**Pressure and the lattice parameter a of YNbO4 (Cmmm)**

Calculations with r2SCAN in VASP 6.6.1 were used to find at which pressure the lattice parameter a of YNbO4 (Cmmm) came to 6.80 Å, within 0.01 Å. Runs were possible only at 0, 3, 6 and 12 GPa.

The starting point was 0 GPa, where the value came out as 6.91 Å. The last value was too high. The next setting, 3 GPa, was taken from the side indicated by the fact that pressure usually shortens the lattice parameters, and the run gave 6.88 Å.

From the last two runs, a linear estimate placed the target near 11.0 GPa. The closest setting that could be used was 12 GPa, where the value was 6.78 Å. The target lay between the results at 3 GPa and 12 GPa, so the next run was at 6 GPa, between them. It gave 6.84 Å. The search closed with no setting inside the tolerance. The results for 6 GPa and 12 GPa, two neighbouring settings, lay on either side of 6.80 Å. Of these, 12 GPa was closer, giving 6.78 Å. A linear estimate put the target at roughly 10.0 GPa.